Target: a volume per atom of 11.45 Å³ for AuBiH4 (Cmmm), within 0.06 Å³, reached by adjusting the pressure. Each run is an LDA calculation in SIESTA. No settings other than 0, 1.5, 3, 4.5 and 6 GPa are available for runs.

First, 0 GPa is tried, giving 12.27 Å³. So far the result is too high. It is known that pressure lowers the volume per atom. The next setting was therefore 1.5 GPa, which gave 11.81 Å³. A straight line through the last two runs reaches the target at about 2.7 GPa. The nearest available setting, 3 GPa, gives 11.48 Å³. This is within the tolerance of the target, and the search ends.